### A target formation energy in crystals that contain potassium

The goal: among 13 crystals that contain potassium, find a formation energy of −2.841 eV/atom. Within 0.090 eV/atom is fine. The formation energy comes from PBE, run in Quantum ESPRESSO, candidate by candidate. The table below shows the volume per atom for each candidate. We have these from earlier calculations.

```
candidate           volume per atom (Å³)
K3TiF7 (P4/mbm)                   16.981
K5NaTe3 (P-62m)                   45.062
KLiHfN2 (P-4m2)                   17.639
K4LiGaF8 (C2/m)                   15.921
K4PtMoF12 (R-3m)                  17.397
KBiP2Se6 (P2_1)                   29.157
K3CrAgSeO8 (P3m1)                 17.000
K2NaLiAu4S4 (Imm2)                27.270
Cs2KScV2O8 (P3m1)                 17.780
KAgN2O4 (Cm)                      19.069
KGaF4 (I4/mcm)                    15.968
KNbSe3 (R3m)                      27.995
K2Zn3P2I2 (Ima2)                  30.292
```

For crystals that contain potassium, a larger volume per atom mostly goes with a higher formation energy. That is what earlier results show. So it guides our choice.

The first run is KBiP2Se6, and it gives −0.410 eV/atom. Too high. So next we want a smaller volume per atom. That's K4LiGaF8, at 15.921 Å³. It gives −2.779 eV/atom. This crystal fits. The search ends here.